**Which pressure gives Zn2TeS (P3m1) the wanted lattice parameter a**

To find the pressure at which the lattice parameter a of Zn2TeS (P3m1) is 4.049 Å, within 0.002 Å, I ran a series of calculations with PET-MAD-S 1.6 in UPET. I should add that I can only run the calculations at 0, 0.5, 1 and 1.5 GPa and at nothing in between.

To begin with I tried 0 GPa, which gave 4.061 Å. The value so far was too high, and since pressure usually shortens the lattice parameters, the next setting had to lie on the side that corrects this. I chose 1 GPa, which gave 4.037 Å.

Drawing a straight line through the last two results puts the target at roughly 0.50 GPa. The closest setting I could use was 0.5 GPa, and there the result was 4.049 Å. Since this lies within the tolerance, the search was complete after three runs.